This example searches 9 films with (010) faces that contain arsenic for an electron affinity of 4.777 eV, within 0.030 eV. Using the unnamed code with r2SCAN, we calculate the candidates one by one. These calculations start from structures that had been relaxed with PBE, not with the method used for the values themselves. The table below lists the band gap of each candidate, taken from earlier calculations.

```
candidate          crystal structure   film  band gap (eV)
K2NaAlAs2(010)                  Ibam  7.6 Å          1.033
Al2AsP(010)                       Cm  7.9 Å          1.604
In5As2P3(010)                     Cm  8.6 Å          1.343
CuAsS(010)                      Pnma  5.7 Å          1.109
GaIn5As6(010)                     Cm  6.5 Å          0.829
Al2Ga3SbAs4(010)                Imm2  6.2 Å          0.215
AlGaIn3As3N2(010)                 Cm  5.8 Å          0.827
GaIn2Sb2As(010)                   Cm  6.7 Å          0.570
Ga2InAs3(010)                   Imm2  6.2 Å          0.453
```

Among films with (010) faces that contain arsenic, earlier results show a general pattern: where the band gap is larger, the electron affinity is mostly smaller. This helps guide the search.

The search starts with K2NaAlAs2(010), which gives 0.973 eV.

As the value falls short of the target, a crystal with a smaller band gap is chosen next. This is Al2Ga3SbAs4(010), at 0.215 eV, and the result is 4.809 eV.

Too high. Ga2InAs3(010), with a larger band gap of 0.453 eV, comes next. It yields 4.788 eV.

That is close enough to 4.777 eV, and the search ends with this crystal.